At which share of C replaced by Ge does the longitudinal speed of sound of C (diamond) come to 15.941 km/s, within 0.500 km/s? This is answered with calculations in MACE, using MACE-MPA-0. We can run calculations at the following settings only: 0, 25, 62.5, 75 and 100 %.

The first run is at 25 %. It gives 8.987 km/s. The value so far is too low. The direction of change is not yet known. A run at 0 % is made to find it. It gives 16.018 km/s. This is within the tolerance of the target. The search stops here.